Finding the strain along [111] under uniaxial stress that gives Co3InN (Pm-3m) the wanted transverse strain

At which strain along [111] under uniaxial stress does the transverse strain of Co3InN (Pm-3m) reach 0.292 %, within 0.060 %? To answer this, we ran PBE calculations in VASP 6.6.1. The available runs cover -2, -1, +1 and +2 %, and nothing in between or beyond.

The search begins at −2 %, with a result of 0.627 %. So far the result is too high. We know that a crystal that is stretched in one direction usually shrinks across it, so the search moves to +1 %. That run gives −0.292 %.

Going by a straight line through the last two runs, the target should be at about −0.9 %. Running at the nearest setting, −1 %, gives 0.306 %. This is close enough to the target of 0.292 %, and the search ends after three runs.

All runs mentioned so far are collected below, in the order they were carried out.

```
strain (%)  transverse strain (%)
−2                          0.627
1                          −0.292
−1                          0.306
```